We search among 13 crystals that contain oxygen for one with a band gap of 5.334 eV within 0.200 eV, computing one candidate after the other with rVV10 in VASP 6.6.1. The structures come from a prior relaxation with r2SCAN. The candidates and their known mean atomic masses:

| candidate | structure | mean atomic mass (u) |
|---|---|---|
| YScSi2O7 | C2 | 27.5 |
| Ga3AsP2O12 | C2 | 29.9 |
| SiO2 | P6_222 | 20.0 |
| ZrHfO4 | I4_1/a | 55.6 |
| Sr2ZrSnO6 | Fm-3m | 48.1 |
| Lu2SO2 | Ima2 | 82.8 |
| Li7TaO6 | R3 | 23.3 |
| SrHfAl2O6 | R32 | 41.6 |
| Ba2IrO4 | I4/mmm | 75.8 |
| BaZrO3 | cubic perovskite | 55.3 |
| ZrTiPb2O6 | P4/mmm | 64.9 |
| Sr2NbSnO6 | P4/mmm | 48.3 |
| LaAg2SbSe2O2 | P4mm | 83.3 |

Earlier results for crystals that contain oxygen show that those with a higher mean atomic mass mostly have a smaller band gap. We use this to guide the choice. A first calculation for SrHfAl2O6 yields 3.764 eV. The result falls short of the target. Next comes SiO2, whose mean atomic mass is lower at 20.0 u, and it yields 5.290 eV. With this the target 5.334 eV is reached, and this crystal is our answer. The search uses two runs.